For Co3NiSi8 (R-3m), I look for the biaxial strain in the (0001) plane at which the density comes to 4.80 g/cm³, within 0.01 g/cm³, using PBE in Quantum ESPRESSO. The available runs cover 0, +1, +2 and +3 %, with nothing in between.

Starting at +3 %, I get a value of 4.74 g/cm³. The value so far is too low. Since stretching a crystal usually lowers its density, I move to +1 %, which gives 4.87 g/cm³.

Going by a straight line through the last two points, the target lies at about +2.1 %. So I take +2 %, the nearest setting, which gives 4.81 g/cm³. That is within the tolerance, and the search stops here.